### Finding the pressure that gives ZnCdSeS (P3m1) a chosen density

We want to find the pressure at which ZnCdSeS (P3m1) has a density of 5.389 g/cm³, within 0.020 g/cm³. To find it, we use calculations with LDA, carried out in CP2K. Calculations are available only at the following settings: 0, 2, 4 and 6 GPa.

We start at 0 GPa and obtain 5.241 g/cm³.

The value so far is too low. Since pressure raises the density, the next setting should lie on the side this indicates, so we try 2 GPa. It gives 5.394 g/cm³.

The search therefore ends after two runs, since the result is within the tolerance.